# Controlling the surface energy of TiPtSi (Pnma) with the thickness of a film with (010) faces

The question is at which thickness of a film with (010) faces the surface energy of TiPtSi (Pnma) reaches 2.529 J/m², within 0.009 J/m². I answered it with PBEsol calculations in VASP 6.6.1. Calculations can only be done at 3.8, 5.7, 7.6 and 9.4 Å.

A first calculation at 9.4 Å returns 2.553 J/m². The opening run was at the limit of the settings and gave too high a value. All other settings are therefore on the same side, and 5.7 Å came next. It returned 2.527 J/m². This is close enough to 2.529 J/m², and the search ends after two runs.